Strain along [0001] under uniaxial stress and the minimum direct gap of AlGa2In3N6 (P31m)

We seek the strain along [0001] under uniaxial stress at which AlGa2In3N6 (P31m) has a minimum direct gap of 2.39 eV, within 0.02 eV. The answer comes from PBE0@PBE calculations in GPAW. All structures were first relaxed with PBEsol. The calculations here used those structures. We can compute results at -3, -1.5, 0, +1.5 and +3 %, and at no other setting.

First, a run at 0 %. It gives 2.27 eV. This value is too low. With only one run, the direction is open. A second run at +3 % gives 2.01 eV. A linear estimate from the last two runs points to about -1.4 %. We run the closest setting, -1.5 %, and get 2.38 eV. This matches the target within the tolerance, so the search ends after three runs.